The task is to find the strain along [111] under uniaxial stress at which CsTlCl3 (Fm-3m) has a transverse strain of 0.40 %, within 0.08 %. The calculations are carried out with r2SCAN in the unnamed plane-wave code. Calculations can only be run at the following settings: -2, -1, +1 and +2 %.

A first run at −2 % yields 0.85 %.

Our value is too high. It is known that a crystal that is stretched in one direction usually shrinks across it, so the search continues with −1 %. This gives 0.42 %.

As this falls within the tolerance, we stop the search, having made two runs in total.